### Screening crystals that contain oxygen by minimum direct gap

Among 13 crystals that contain oxygen, I looked for one with a minimum direct gap of 3.7 eV, within 0.1 eV, calculating the minimum direct gap with PBE+D3 in SIESTA for one candidate at a time. The calculations used crystal structures that had previously been relaxed with PBEsol. The known values of mean atomic mass for the candidates are these:

```
candidate,structure,mean atomic mass (u)
Al2O3,C2/m,20.39
KSbO3,R-3,41.77
La2ZnO4,I4/mmm,58.17
Li2ZnGeO4,C2/m,26.99
MgGa4CdO8,F-43m,38.83
K2Si2O5,I4_1/a,23.82
Lu2ZnO4,I4/mmm,68.47
MgZnO2,P4/mmm,30.42
Mg3Al2O6,R3m,20.26
SbPO4,P2_1/m,36.12
MgSnO3,R32,38.20
BaBrClO6,Cc,38.74
AlInCdO4,R3m,45.46
```

Earlier results for crystals that contain oxygen show that those with a higher mean atomic mass mostly have a smaller minimum direct gap. I used this to guide the choice of candidates.

I began with Lu2ZnO4, whose minimum direct gap came out as 3.1 eV.

As the value was too low, I moved to La2ZnO4, whose mean atomic mass of 58.17 u is lower. It gave 2.7 eV.

The value for La2ZnO4 departed from the target rather than approaching it. The mean atomic mass therefore cannot be all that matters, but the search continued. As the value was too low, I moved to AlInCdO4, whose mean atomic mass of 45.46 u is lower. It gave 1.1 eV.

With AlInCdO4 the result moved the wrong way, contrary to expectation from the mean atomic mass. Other factors evidently play a part, and I carried on with the search. To bring the value up, the next crystal needed a lower mean atomic mass. I took Mg3Al2O6, with 20.26 u, and the result was 3.7 eV.

This crystal is therefore the one sought, found after four runs.